# How to pick, from crystals of two elements, a crystal with a given effective electron mass

This search asks which of 9 crystals of two elements reaches an effective electron mass of 0.211 mₑ, with a tolerance of 0.020 mₑ. The calculations use r2SCAN+rVV10 in VASP and treat the candidates one by one. The geometry of each crystal was taken from a previous relaxation, which used rev-vdW-DF2 as its method. Before we start, it helps to look at what earlier calculations tell us. The following table gives the minimum direct gap for each candidate.

```
candidate  structure  minimum direct gap (eV)
Ge2O3           Cmcm                    2.594
GeSe             R3m                    0.487
BN             P-6m2                    5.067
Tl2O            R-3m                    0.789
GeS             Cmcm                    1.139
BN          P6_3/mmc                    4.122
SnS             Cmcm                    0.911
SnO           Cmc2_1                    1.928
GeS             Pnma                    1.349
```

Earlier work on crystals of two elements shows a trend that helps here, since a larger minimum direct gap tends to come with a larger effective electron mass. Following this trend, we can pick the next candidate more sensibly.

The first candidate is GeS (Pnma), and the calculation gives an effective electron mass of 0.262 mₑ. Since the result is too high, the next candidate should have a smaller minimum direct gap. SnS, at 0.911 eV, gives 0.203 mₑ. That is close enough to 0.211 mₑ, which makes this crystal the one we wanted. We needed two runs to find it.